Bismuth-doped crystals: selection by change in volume per atom

Goal: among 11 bismuth-doped crystals, find one with a change in volume per atom of 11.09 %, within 0.30 %. Change in volume per atom is calculated one candidate at a time with PBEsol in VASP 6.6.1.

For each candidate, distance to the site's neighbours is already known from earlier calculations:

```
candidate  crystal structure                                                              defect  mean distance to neighbours (Å)
Si7Ge3Sn2               P3m1                                          Bi-doped, cell of 36 atoms                             2.65
HgTe             zinc blende                                          Bi-doped, cell of 32 atoms                             3.03
Li3Pb                  Fm-3m                                          Bi-doped, cell of 32 atoms                             2.86
Al2CdSe4                 I-4                                          Bi-doped, cell of 35 atoms                             2.86
ZrTiH4                  C2/m                                          Bi-doped, cell of 24 atoms                             2.58
SiGeO4                C222_1                                          Bi-doped, cell of 24 atoms                             2.11
SrFeO2                P4/mmm                                          Bi-doped, cell of 32 atoms                             2.19
SiO2                P4_2/mnm                                          Bi-doped, cell of 24 atoms                             2.10
ZrTiPb2O6               P4mm                                          Bi-doped, cell of 30 atoms                             2.34
TaW2N3                   R32  Bi-doped, +2% biaxial strain in the (0001) plane, cell of 24 atoms                             2.42
Mg3Zn2O5              I4/mmm                                          Bi-doped, cell of 50 atoms                             2.31
```

The choice follows a trend seen before in bismuth-doped crystals. A larger distance to the site's neighbours there mostly means a smaller change in volume per atom.

Run 1, Bi-doped TaW2N3: 3.06 %. The result is below target, so Bi-doped SiO2, with a smaller distance to the site's neighbours of 2.10 Å, is next. It gives 11.17 %. Match found after two runs: this is the crystal that was sought.